### Search over biaxial strain in the (0001) plane for a target minimum direct gap in Ba2NF (P-3m1)

The biaxial strain in the (0001) plane is sought at which Ba2NF (P-3m1) has a minimum direct gap of 2.624 eV (tolerance 0.007 eV). Runs are done with HSE06@PBE in GPAW. All structures were first relaxed with PBE and then used as input. Calculations are restricted to the settings 0, +1.5, +3 and +4.5 %.

Starting at 0 %, the result is 2.706 eV. With +1.5 %, the next run gives 2.660 eV. This follows from the first run, which used the outermost setting and returned a value that was too high, so only one side of the range was left to search. The last two runs, joined by a straight line, point to roughly +2.7 %. Run at +3 %: 2.619 eV. That meets the target of 2.624 eV within the set tolerance, so no further runs are needed.

The table below lists all runs described above, in the order in which they were made.

```json
[
  {"strain (%)": 0, "minimum direct gap (eV)": 2.706},
  {"strain (%)": 1.5, "minimum direct gap (eV)": 2.660},
  {"strain (%)": 3, "minimum direct gap (eV)": 2.619}
]
```